The isotropic strain is sought at which the shortest interatomic distance of MoTe2 (P6_3/mmc) comes to 2.709 Å, to within 0.001 Å. Runs use PBEsol with the unnamed code. The entries for this crystal cover 0, +0.6, +1.2, +1.8, +2.4 and +3 % and no other settings.

At +0.6 %, the starting point, the result is 2.694 Å. So far the value is too low. It is known that stretching the lattice lengthens the bonds. Accordingly +1.2 % is tried next and yields 2.699 Å. The last two results, joined by a straight line, point to about +2.40 %. At +2.4 %, the nearest setting, the result is 2.709 Å. This is within the tolerance of the target, and the search ends after three runs.

All runs described above are listed below in the order in which they were made.

| strain (%) | shortest distance (Å) |
|---|---|
| 0.6 | 2.694 |
| 1.2 | 2.699 |
| 2.4 | 2.709 |